At which thickness of a film with (11-20) faces does Ga3InP4 (P3m1) reach an ionisation energy of 5.48 eV, within 0.02 eV? This is answered with PBE calculations in the unnamed plane-wave code. Only the settings 4, 5.9, 7.9 and 9.9 Å are available for calculation.

Run 1 is at 5.9 Å and gives 5.59 eV.

The value is too high. The direction is not yet known, so a further run is made at 7.9 Å. It yields 5.49 eV.

This is within the tolerance. The search is complete.